The task is to pick out, from 12 crystals of space group P-6m2, a crystal whose elastic constant C11 is 94 GPa within 20 GPa. Each candidate is calculated in turn with PET-OMat-S, using UPET.

Here is the mean nearest-neighbour distance of each candidate, as known from earlier calculations:

```json
[
  {"candidate": "WMoN2", "mean nearest-neighbour distance (Å)": 2.177},
  {"candidate": "Cr3Fe3Sn2", "mean nearest-neighbour distance (Å)": 2.495},
  {"candidate": "Ta4AlInC2", "mean nearest-neighbour distance (Å)": 2.375},
  {"candidate": "Ti2SiGe", "mean nearest-neighbour distance (Å)": 2.599},
  {"candidate": "Rb3BrCl2", "mean nearest-neighbour distance (Å)": 3.388},
  {"candidate": "Mn2CoCuSn2", "mean nearest-neighbour distance (Å)": 2.588},
  {"candidate": "In2NiCu2Pd", "mean nearest-neighbour distance (Å)": 2.594},
  {"candidate": "Ti4ZnGaC2", "mean nearest-neighbour distance (Å)": 2.299},
  {"candidate": "Ta3GeS4O", "mean nearest-neighbour distance (Å)": 2.340},
  {"candidate": "NdFeCuSi3", "mean nearest-neighbour distance (Å)": 2.527},
  {"candidate": "Na6SiTe", "mean nearest-neighbour distance (Å)": 2.968},
  {"candidate": "TaWB4", "mean nearest-neighbour distance (Å)": 1.947}
]
```

In earlier results for crystals of space group P-6m2, the ones with a larger mean nearest-neighbour distance were mostly the ones whose elastic constant C11 was lower, and that guided the order of the search. First came Ta4AlInC2. Its elastic constant C11 came out at 306 GPa. Since the result is above the target, I moved to a larger mean nearest-neighbour distance and took Na6SiTe (2.968 Å), which gave 29 GPa. The value is too low, so the next choice was Ti2SiGe, whose mean nearest-neighbour distance is smaller at 2.599 Å. It came out at 107 GPa. Since that is close enough to 94 GPa, this crystal is the one the search was meant to find, and the search ends after three runs.